The target for Cr3Mo3Si2 (R32) is a uniaxial stress of −2.67 GPa, within 0.50 GPa. The setting to find is the strain along [0001] under uniaxial stress, and CHGNet 0.3.0 calculations in the chgnet package are used for it. Only a fixed set of settings can be run here: -3, -1.5, +1.5 and +3 %.

Run one is at +1.5 % and yields 2.23 GPa. So far the result is too high. We know that more stretching needs more tensile stress. That points to −3 %, which gives −4.49 GPa. A linear estimate from the last two points puts the target near −1.8 %. We run the closest available setting, −1.5 %, and get −2.57 GPa. That matches −2.67 GPa within the tolerance, so no more runs are needed.

All runs described above, in the order they were made:

| strain (%) | uniaxial stress (GPa) |
|---|---|
| 1.5 | 2.23 |
| −3 | −4.49 |
| −1.5 | −2.57 |